The task was to find, by calculation with PBEsol in the unnamed code, the pressure at which Cs2LiSbI6 (Fm-3m) has a volume per atom of 36.87 Å³ within 0.40 Å³. I should say that runs are possible at 0, 1.5, 3 and 6 GPa and at nothing in between.

Starting at 1.5 GPa, the result was 37.95 Å³. Up to now the value is too high. It is known that pressure lowers the volume per atom. Following that, the search moves on to 6 GPa, where the result is 33.14 Å³.

A linear estimate from the last two runs gives about 2.5 GPa. The next run was therefore at 3 GPa, the nearest available setting, with a result of 35.92 Å³. So no available setting works here. The results for the neighbouring settings 1.5 GPa and 3 GPa bracket 36.87 Å³, but both miss the tolerance. 3 GPa is the closer one, giving 35.92 Å³. If we join the two results with a straight line, it reaches 36.87 Å³ at about 2.3 GPa.

I have collected all of these runs in the table below, kept in the order in which they were made.

| pressure (GPa) | volume per atom (Å³) |
|---|---|
| 1.5 | 37.95 |
| 6 | 33.14 |
| 3 | 35.92 |